Picking out one of the crystals that contain niobium by its shear modulus

The task: find, among 11 crystals that contain niobium, a crystal whose shear modulus is 77 GPa, within 4 GPa. Each candidate gets its own PET-MAD-S 1.6 calculation in UPET. The next table collects the volume per atom for each candidate, as found in earlier calculations.

```
candidate            volume per atom (Å³)
Nb6AlSiC4 (P-6m2)                    13.3
TiNbRu2 (Heusler)                    15.4
ZrNb3N4 (C2/m)                       11.2
Zr2HfTi2NbN6 (Amm2)                  11.1
NbMo3As4 (Pm)                        16.8
NbW2Si5Ge (I4mm)                     14.0
TaNbCu6Te8 (P-42m)                   26.5
Ta2Nb4N3 (C2/m)                      13.4
Zr2Ta3NbSn2 (Pm)                     19.7
ScNbB2 (Pmn2_1)                      12.1
NbVP2 (Imm2)                         14.7
```

Earlier results for crystals that contain niobium show that those with a larger volume per atom mostly have a lower shear modulus. We use this to guide the choice. First we calculate Zr2HfTi2NbN6, which gives a shear modulus of 113 GPa. Since the value lies above the target, we move to a larger volume per atom and take NbVP2, at 14.7 Å³. It yields 113 GPa. That is too high, so we turn to a crystal with a larger volume per atom: Zr2Ta3NbSn2, with 19.7 Å³. It gives 50 GPa. A linear estimate from the last two results points to a volume per atom of about 17.6 Å³. We take NbMo3As4, at 16.8 Å³ the closest remaining candidate, and obtain 75 GPa. This crystal meets the requirement, and we end the search.